# Finding the biaxial strain in its plane that sets the film height of ZrMo2O8 (single layer)

At which biaxial strain in its plane does the film height of ZrMo2O8 (single layer) reach 6.93 Å, within 0.01 Å? Calculations with PBE in VASP answer this. The choice of setting is limited to 0, +0.5, +1 and +2 %.

At 0 %, the first run gives 6.97 Å. The first value was too high, and it came from an end setting. Only one direction is open. The next run uses +0.5 % and gives 6.93 Å. This is within the tolerance. The search ends.